Screening films with (11-20) faces for a crystal with a given electron affinity

Suppose we need a crystal with an electron affinity of 2.53 eV, within 0.10 eV, from a set of 14 films with (11-20) faces. Calculations with optB88-vdW in SIESTA are done for one candidate after another. These calculations start from structures previously relaxed with PBEsol.

The following table gives the band gap of the candidates, as found in earlier calculations.

| candidate | crystal structure | film | band gap (eV) |
|---|---|---|---|
| InAgO2(11-20) | R-3m | 6.6 Å | 0.606 |
| AlBiO3(11-20) | R3c | 5.4 Å | 2.262 |
| YAlO3(11-20) | R-3c | 10.5 Å | 4.188 |
| MgZn2P2(11-20) | – | 8 Å, Zn at the surface | 1.006 |
| BaNiF6(11-20) | – | 11 Å, F at the surface | 1.055 |
| SrCa4S5(11-20) | R-3m | 6.1 Å | 1.369 |
| GeTe(11-20) | R3m | 8.3 Å | 0.642 |
| GaIn2P3(11-20) | P3m1 | 10.1 Å | 1.101 |
| Sn2TeS(11-20) | R-3m | 8.5 Å | 0.699 |
| AlBN2(11-20) | – | 9 Å, Al at the surface | 2.756 |
| LiGaO2(11-20) | R-3m | 8.7 Å | 2.605 |
| Pb2SeS(11-20) | P3m1 | 4.2 Å | 1.293 |
| Si2GeC(11-20) | P3m1 | 7.0 Å | 0.338 |
| Zn4CdTe2Se3(11-20) | R3m | 8.3 Å | 1.868 |

Since earlier results for films with (11-20) faces show that a larger band gap mostly goes with a smaller electron affinity, this trend serves as a guide in the search. Starting with MgZn2P2(11-20), we obtain 3.69 eV. Being above the target, this points to a larger band gap, so we try Zn4CdTe2Se3(11-20) at 1.868 eV. It yields 3.66 eV. The result is too high. Following the rule of thumb, we pick AlBN2(11-20), which has a larger band gap of 2.756 eV, and obtain 2.58 eV. This is the crystal we wanted, and the search ended after three runs.